### Re (Pm-3m): pressure against volume per atom

Aim: find the volume per atom at which Re (Pm-3m) has a pressure of -14 GPa, within 2 GPa, using BLYP in VASP. Calculations can be done at 16.493, 18.644, 19.361 and 20.078 Å³ and at no other settings.

A first run at 16.493 Å³ yields 24 GPa. The current result is too high. This points to 19.361 Å³, because a smaller volume means a higher pressure, and the run at 19.361 Å³ gives -14 GPa. That is close enough to the target of -14 GPa, and the search stops after two runs.